### Searching crystals that contain tin for a target melting point

To find which of 8 crystals that contain tin reaches a melting point of 1409.84 K within 30.00 K, calculations with PBEsol in VASP 6.6.1 are made candidate by candidate. Melting was simulated with a machine-learned potential, and the result corrected to PBEsol.

For each candidate, earlier calculations give the shear modulus shown in the table.

| candidate | shear modulus (GPa) |
|---|---|
| Pd3Sn (Cu3Au type) | 67.74 |
| ZnSnAs2 (I-42d) | 31.97 |
| CdSnAs2 (I-42d) | 23.80 |
| Ag2HgSnSe4 (I-42m) | 13.26 |
| Cu2ZnSnS4 (I-42m) | 30.42 |
| PtSn (NiAs type) | 47.68 |
| CaSn (Cmcm) | 24.14 |
| Cu2ZnSnSe4 (I-42m) | 24.98 |

Earlier results for crystals that contain tin show that those with a higher shear modulus mostly have a higher melting point, which guides the choice among these candidates. For Cu2ZnSnSe4, the first candidate, the result is 784.68 K. With the result below the target, PtSn is chosen for its higher shear modulus of 47.68 GPa. It gives 1404.72 K. The crystal thus meets the target within the tolerance, and the search ended.